The task: find one of 10 films with (110) faces whose ionisation energy is 5.428 eV, within 0.100 eV. We calculate candidates one by one with r2SCAN in VASP 6.6.1. The table below shows the band gap for each candidate, taken from earlier calculations.

```
candidate      crystal structure    film  band gap (eV)
YPO4(110)               I4_1/amd   4.9 Å          5.073
CuI(110)             zinc blende  12.6 Å          1.987
In2SbAs(110)               I-42d   6.7 Å          0.535
Al2InN3(110)              Cmc2_1  14.7 Å          2.096
Na3BrCl2(110)             I4/mmm   5.7 Å          5.646
InSb(110)            zinc blende  11.5 Å          0.836
NaNO2(110)                  Imm2   8.9 Å          2.861
Mg3BN3(110)               P4/mmm   4.4 Å          1.363
LuPO4(110)              I4_1/amd   9.6 Å          5.321
ZnTe(110)            zinc blende  13.1 Å          2.159
```

For films with (110) faces, earlier results link the two properties: when the band gap is larger, the ionisation energy is mostly higher. We choose candidates with this in mind. We start with LuPO4(110). The result is 7.834 eV. We need a lower value, so we move to a smaller band gap. CuI(110) has 1.987 eV and gives 4.821 eV. We draw a straight line through the last two points. It predicts the target near a band gap of 2.659 eV. The closest remaining candidate is NaNO2(110) (2.861 eV). Its result is 6.005 eV. The last two results give a linear estimate: a band gap of about 2.435 eV. We take ZnTe(110), at 2.159 eV, as the nearest remaining candidate. It gives 5.422 eV. This is within the tolerance of the target, and the search stops after four runs.